Among 12 crystals of the Cu3Au type, we look for one that reaches a Debye temperature of 328 K, within 9 K, calculating each candidate with r2SCAN in VASP. Earlier calculations provide the following values of the volume per atom for the candidates.

| candidate | volume per atom (Å³) |
|---|---|
| PdPt3 | 15.20 |
| Pt3Ru | 14.87 |
| ZrPt3 | 16.30 |
| ThPb3 | 29.35 |
| CdPt3 | 16.13 |
| AgPt3 | 15.67 |
| FeNi3 | 10.84 |
| NiHg3 | 18.84 |
| Mg3P | 18.62 |
| YGa3 | 19.16 |
| Th3Sc | 30.78 |
| YNi3 | 14.02 |

The choice follows a trend from earlier results for crystals of the Cu3Au type: those with a larger volume per atom mostly have a lower Debye temperature. The search starts with NiHg3, whose Debye temperature comes out as 96 K. The value falls short, so the search moves to a smaller volume per atom. FeNi3, at 10.84 Å³, returns 514 K. A straight line through the last two results puts the target at a volume per atom of about 14.40 Å³. Among the crystals left, YNi3 comes nearest with 14.02 Å³, and it gives 370 K. The last two points, on a straight line, place the target near a volume per atom of 14.95 Å³. We choose Pt3Ru, whose volume per atom of 14.87 Å³ comes closest, and obtain 327 K. This value meets the target of 328 K, so the search has found its crystal.